We searched for the biaxial strain in its plane that brings the minimum direct gap of WMoSe4 (single layer) to 1.69 eV within 0.02 eV, using HSE06@PBE in GPAW. These calculations use structures relaxed with r2SCAN. The possible settings are 0, +1, +2 and +3 %, and no others.

At 0 %, the starting value is 1.93 eV. With the first run at an extreme setting and its value too high, the search can only continue to one side. +2 % gives 1.70 eV. This lies close enough to the target of 1.69 eV, and the search is complete after two runs.